Problem: at which strain along [001] under uniaxial stress does the volume per atom of MoSiGe (I4mm) reach 14.56 Å³, within 0.01 Å³? We answer this with calculations using MACE-MPA-0 in MACE. Runs are possible only at the settings -1.5, -0.75, 0, +0.75 and +1.5 %.

The first run is at 0 %. It gives 14.48 Å³. The value so far is too low. We know that stretching a crystal usually gives it more volume. This tells us which side to search. The next setting is +1.5 %, and it gives 14.63 Å³. From the last two points, a straight line predicts the target at roughly +0.80 %. We choose +0.75 %, which is closest. The result is 14.55 Å³. We are done. The setting +0.75 % gives 14.55 Å³, which meets the target of 14.56 Å³. In total we needed three runs.